The question here is at which biaxial strain in its plane the electron affinity of ZrTiSn2S8 (single layer) reaches 5.864 eV, within 0.008 eV, and calculations with PBEsol in GPAW are used to answer it. Runs are possible at no settings other than 0, +0.75, +1.5 and +3 %, so the question can be answered only to within the spacing of this set.

At +1.5 %, the starting point, the result is 5.839 eV. The value is below the target, and a single run leaves open which way to go. A further run is therefore made at +3 %, with the result 5.879 eV. With +1.5 % and +3 % adjacent among the available settings and their results lying on opposite sides of 5.864 eV, no setting remains that could satisfy the tolerance. The nearest result, 5.879 eV, comes from +3 %. A linear estimate between the two suggests that the target would be met at about +2.44 %.